### Mean nearest-neighbour distance among crystals that contain mercury

Target: mean nearest-neighbour distance of 2.7799 Å, tolerance 0.0200 Å, among 10 crystals that contain mercury. Mean nearest-neighbour distance is computed per candidate, using vdW-DF-cx in SIESTA.

Mean atomic mass, already available, per candidate:

```
candidate   structure  mean atomic mass (u)
HgBi3          I4/mmm                 206.9
Hg5SeS4           R3m                 121.0
AuHgPd2       Heusler                 152.6
MgHgTeSe          R3m                 107.9
Mg4CdHgAs4         Pm                  71.0
Rb4ZnHgCl8         Pm                  63.7
AlHgSbSe          R3m                 107.1
HgSnTeSe       P4/mmm                 131.5
CdHgS2             Cm                  94.3
HgSnPb3S5        I4mm                 110.1
```

For crystals that contain mercury, a higher mean atomic mass has mostly gone with a larger mean nearest-neighbour distance in earlier results. That trend steers the selection. Starting point CdHgS2, result 2.5451 Å. Result too low. Next candidate HgSnTeSe, mean atomic mass 131.5 u, higher than before. Result 2.9716 Å. Straight-line estimate for mean atomic mass: 114.8 u. Of the remaining crystals, HgSnPb3S5 (110.1 u) comes closest. Result 2.7918 Å. This crystal is the one the search was looking for.